**Finding a crystal with a given substitution energy among gold-doped crystals that contain selenium**

The task is to find which of 9 gold-doped crystals that contain selenium has a substitution energy of 0.834 eV, within 0.060 eV. For this, the substitution energy of one candidate after another is calculated with PBE, using VASP.

From earlier calculations, the distance to the site's neighbours is already available for every candidate. These values are shown below.

```
candidate   crystal structure                      defect  mean distance to neighbours (Å)
Mg2Cd4SeS5               P3m1  Au-doped, cell of 36 atoms                           2.5741
PdSe                NiAs type  Au-doped, cell of 36 atoms                           2.7734
ZnSe              zinc blende  Au-doped, cell of 32 atoms                           2.5833
PbSe                rock salt  Au-doped, cell of 32 atoms                           2.9333
Cd2SeS                   P3m1  Au-doped, cell of 36 atoms                           2.5559
ZnCdSe2                   R3m  Au-doped, cell of 28 atoms                           2.5909
PdSe2                    Pa-3  Au-doped, cell of 24 atoms                           2.7405
ZnCd2SeS2                P3m1  Au-doped, cell of 24 atoms                           2.5583
MnSe                NiAs type  Au-doped, cell of 36 atoms                           2.7731
```

Among gold-doped crystals that contain selenium, a larger distance to the site's neighbours has mostly been found together with a lower substitution energy in earlier results. The search is guided by this rule.

The first candidate is Au-doped ZnSe, for which a substitution energy of 2.191 eV is obtained.

The result lies above the target. For this reason Au-doped PdSe is taken next, as its distance to the site's neighbours is larger (2.7734 Å). A value of 0.867 eV is obtained.

With this crystal the target is reached, so no further candidates need to be calculated.